Suppose we need the lattice parameter c of Si3GeO8 (Pmmm) to be 6.0964 Å, within 0.0080 Å. Calculations with PBE in VASP tell us which share of O replaced by Cl achieves this. Calculations are available only at the following settings: 0, 4.17, 6.25 and 12.5 %.

We begin at 12.5 % and obtain 6.2659 Å.
Starting at the limit of the range, the first run gave too high a value. The remaining settings all lie on one side of it. Of these, 4.17 % comes next. Its run gives 6.1467 Å.
Drawing a straight line through the two most recent results, the target lies at roughly 0.7 %. At the nearest setting, 0 %, the result is 6.0971 Å.
That is close enough to the target of 6.0964 Å, and the search stops.